Selection of a crystal by band gap from crystals of space group R-3c that contain oxygen

This search looked for a crystal among 8 crystals of space group R-3c that contain oxygen whose band gap came to 2.401 eV within 0.100 eV, calculating each candidate in turn with PW91 in GPAW. The geometries used here came from an earlier relaxation with PBE.

The table below gave the known mean atomic mass of each candidate.

<table>
<tr><th>candidate</th><th>mean atomic mass (u)</th></tr>
<tr><td>CdCO3</td><td>34</td></tr>
<tr><td>In2O3</td><td>56</td></tr>
<tr><td>ZnCO3</td><td>25</td></tr>
<tr><td>Al2O3</td><td>20</td></tr>
<tr><td>LaCrO3</td><td>48</td></tr>
<tr><td>LiNbO3</td><td>30</td></tr>
<tr><td>LaFeO3</td><td>49</td></tr>
<tr><td>LiBiO3</td><td>53</td></tr>
</table>

Since earlier results for crystals of space group R-3c that contain oxygen had mostly paired a higher mean atomic mass with a smaller band gap, this relation was used to pick the next candidate.

The search started with LaFeO3, for which the result was 0.674 eV. Since the value was below the target, the search moved to a lower mean atomic mass with CdCO3, at 34 u, which gave 2.574 eV. The value lay above the target. LaCrO3, with a higher mean atomic mass of 48 u, was calculated next and gave 1.492 eV. The search was stopped at this point. Judged by the results and by the rule behind the search, the crystal sought should have had a mean atomic mass from 34 u to 48 u. None of the untried candidates lay within these bounds. The closest value recorded, 2.574 eV, belonged to CdCO3.